This search goes through 14 point defects in crystals that contain aluminium to find one with a maximum gap near the Fermi level of 1.22 eV within 0.10 eV. Candidates are calculated one by one using r2SCAN+D4 in the unnamed plane-wave code. Earlier calculations give the distance to the site's neighbours for each of the candidates, as listed below.

| candidate | crystal structure | defect | mean distance to neighbours (Å) |
|---|---|---|---|
| AlGaBAs3 | P3m1 | Si-doped, cell of 54 atoms | 2.35 |
| Al2In2SbAs3 | Pmm2 | Te-doped, cell of 32 atoms | 2.81 |
| AlGaCu2S4 | I-42m | As-doped, cell of 32 atoms | 2.35 |
| Al2Ga2Se3S | P3m1 | Bi-doped, cell of 48 atoms | 2.72 |
| BaAl2Se2S2 | Cccm | P-doped, cell of 28 atoms | 2.35 |
| AlGa2SbAs2 | P3m1 | 5.56% Zn | 2.51 |
| Al2CuAgTe4 | I-4 | Bi-doped, cell of 32 atoms | 2.71 |
| AlGa3In2N6 | P3m1 | O-doped, cell of 36 atoms | 2.05 |
| AlIn4As2P3 | R3m | Si-doped, cell of 30 atoms | 2.54 |
| ZnAl2O4 | spinel | P-doped, cell of 28 atoms | 2.26 |
| AlN | wurtzite | Ga-doped, cell of 72 atoms | 1.94 |
| AlGaIn2P4 | Pm | 12.5% Si | 2.49 |
| Al2GaInN4 | Cm | S-doped, cell of 32 atoms | 2.29 |
| LaAlO3 | R-3c | Zn-doped, cell of 70 atoms | 2.00 |

We can use a trend from earlier results here. For point defects in crystals that contain aluminium, those with a larger distance to the site's neighbours mostly have a smaller maximum gap near the Fermi level.

The first candidate is Si-doped AlIn4As2P3, and its maximum gap near the Fermi level comes out as 0.74 eV. We are below the target. The next crystal, AlGaIn2P4 with 12.5% Si, has a smaller distance to the site's neighbours (2.49 Å) and gives 1.22 eV. Its value is close enough to 1.22 eV, which makes it the crystal we wanted. The search took two runs.